The task is to find the pressure at which La4Y2O9 (C2/m) has a mean nearest-neighbour distance of 2.279 Å, within 0.003 Å. The calculations use PBEsol in VASP 6.6.1. The available settings are limited to 0, 5, 10 and 15 GPa.

The search starts at 0 GPa. The result is 2.317 Å. So far the value is too high. It is known that pressure usually brings the atoms closer together. This points to 10 GPa as the next setting. The result is 2.279 Å. This is within the tolerance. The search ends.